Goal: find the pressure that gives CdPb4Te5 (C2/m) a lattice parameter a of 14.768 Å, to within 0.030 Å. Each run is an HSE06 calculation in VASP. Calculations exist for 0, 1.5, 3, 4.5 and 6 GPa and for no other settings.

Starting at 0 GPa yields 15.058 Å.

Because pressure usually shortens the lattice parameters, a result that is too high calls for a move toward 1.5 GPa. That run gives 14.895 Å.

The linear estimate is about 2.7 GPa. We use 3 GPa, the nearest setting, and obtain 14.753 Å.

The result meets the tolerance. We stop here.